The task is to find the biaxial strain in the (001) plane that gives Ca4SbPO (I4mm) a mean nearest-neighbour distance of 2.588 Å. The result may differ from the target by 0.001 Å. Each run uses PBE+D3(BJ) in CP2K. The only settings that can be computed are -0.8, 0, +0.8 and +1.6 %.

We begin with a run at 0 %. This gives 2.575 Å.
At this point the value is too low. The relevant fact is that stretching a crystal usually moves its atoms apart. This points to +0.8 % as the next setting. The run gives 2.581 Å.
A straight line through the last two runs reaches the target at about +1.73 %. The nearest available setting is +1.6 %. It gives 2.588 Å.
The result lies within the tolerance. The search took three runs in total.

The table below gives each run in turn. The sequence matches the order of the work.

```json
[
  {"strain (%)": 0, "mean nearest-neighbour distance (Å)": 2.575},
  {"strain (%)": 0.8, "mean nearest-neighbour distance (Å)": 2.581},
  {"strain (%)": 1.6, "mean nearest-neighbour distance (Å)": 2.588}
]
```